## Setting the mean nearest-neighbour distance of GeB12C2 (Cm) by means of the strain along [001] under uniaxial stress

The question here is at which strain along [001] under uniaxial stress the mean nearest-neighbour distance of GeB12C2 (Cm) reaches 1.664 Å, within 0.001 Å. I answered it with PET-MAD-S 1.6 calculations in UPET. Only a fixed set of settings could be run, namely -2.4, -1.2, 0, +1.2 and +2.4 %.

I began at 0 %, which gave 1.658 Å. It is known that stretching a crystal usually moves its atoms apart. Because the current value was too low, this pointed to +2.4 % as the next setting, and the run there gave 1.670 Å.

From a straight line through the previous two runs, I estimated about +1.2 %. The nearest setting available was +1.2 %, where the value came out as 1.664 Å. The result meets the target of 1.664 Å within the tolerance, which ended the search after three runs.